The question is which of 11 crystals of four elements has a density of 7.23 g/cm³, within 0.20 g/cm³. The density is calculated with BEEF-vdW in VASP 6.6.1, one candidate at a time. Each candidate has a known mean atomic mass. These values are listed here.

```
candidate   structure  mean atomic mass (u)
Mg2ZnC3N6        C2/m                  19.5
In4CN2O         I-42m                  64.4
ScTaPb2O6       Fm-3m                  73.6
BaBiAsO6         P312                  57.5
Al4Co2RhRu     I4/mmm                  53.7
AlAgPbTe4         I-4                 121.8
Al4Co2AgRu     I4/mmm                  54.3
GaBAsP            R3m                  46.6
ScAl2Ag3O6       C2/m                  43.2
SrHf2PbO6        Imm2                  74.8
Ti2FeCoSb2        R3m                  75.7
```

Candidates are chosen with one trend in mind. In earlier results for crystals of four elements, those with a higher mean atomic mass mostly show a higher density.

1. First, SrHf2PbO6 is calculated. It gives 8.78 g/cm³.
2. The value exceeds the target. The search moves to a lower mean atomic mass. Al4Co2RhRu has 53.7 u and gives 7.04 g/cm³.

This crystal reaches 7.23 g/cm³ within the tolerance. The search stops here.